## Search over strain along [100] under uniaxial stress for the target transverse strain of SnSiO4 (Cmmm)

We looked for the strain along [100] under uniaxial stress at which the transverse strain of SnSiO4 (Cmmm) comes to 0.335 %, allowing a tolerance of 0.030 %. Each run used rigid-ion Morse in LAMMPS. Calculations are available only at the following settings: -1, -0.5, +0.5 and +1 %.

At +1 %, the starting point, the result is −0.343 %.

The value so far is too low. Since a crystal that is stretched in one direction usually shrinks across it, the next setting to try is −0.5 %, which gives 0.174 %.

A straight-line estimate through the last two runs lands at about −0.97 %. Since −1 % is the nearest available setting, that was run next, giving 0.351 %.

That meets the target within the tolerance, which ends the search after three runs.